Which of the 10 crystals of three elements has a minimum direct gap of 4.9 eV, within 0.1 eV? We calculate the minimum direct gap of one candidate after another with HSE06+D3(BJ)-ATM in the unnamed plane-wave code. The geometries were taken from an earlier relaxation with r2SCAN, a method different from the one used here.

The mean atomic mass is already known for every candidate and is listed below:

```
candidate         structure  mean atomic mass (u)
LuTaO4                P-4m2                    70
GaAl3N4                  Pm                    26
MgZn2Te3               Imm2                    90
GaInS3                  R32                    56
GaIn4P5                 R3m                    68
MoTeS                   R3m                    85
CaTiO3     cubic perovskite                    27
CaTiO3                  R3m                    27
NbVO5                    Cm                    32
Ca3SiSe                P3m1                    45
```

For crystals of three elements, earlier results indicate that the mean atomic mass and the minimum direct gap mostly move in opposite directions, with a higher mean atomic mass going with a smaller minimum direct gap. We let this guide the search. The first candidate is NbVO5, whose minimum direct gap comes out at 3.6 eV. Since the result is below the target, we turn to a crystal with a lower mean atomic mass, namely GaAl3N4 (26 u). It gives 4.9 eV. This is the crystal we were looking for, so the search ends here after two runs.